This record asks which of 9 crystals of space group R3m that contain oxygen has a minimum direct gap of 5.950 eV, to within 0.100 eV. The minimum direct gap is calculated for one candidate at a time with PBE0@PBE in GPAW 26.7.0. Geometry relaxation was done separately with PBEsol, and the resulting structures were used as they stood.

For reference, the mean atomic mass of every candidate is given below.

| candidate | mean atomic mass (u) |
|---|---|
| Sn3CO8 | 41.34 |
| InAgPt3O8 | 71.99 |
| NaCNO | 16.25 |
| MgZnAl3GaO8 | 26.31 |
| NaHO | 13.33 |
| AlAgPt3O8 | 65.24 |
| MgAl3GaCdO8 | 29.67 |
| NaPCO | 20.49 |
| MgGa3InCdO8 | 42.05 |

Among crystals of space group R3m that contain oxygen, a higher mean atomic mass has mostly gone with a smaller minimum direct gap in earlier results. The search used this as a guide.

The first candidate is NaPCO, with a minimum direct gap of 4.919 eV. Too low. Moving to a lower mean atomic mass, the search takes NaHO, at 13.33 u, which returns 5.975 eV. The search ends with this crystal, whose result is within the tolerance.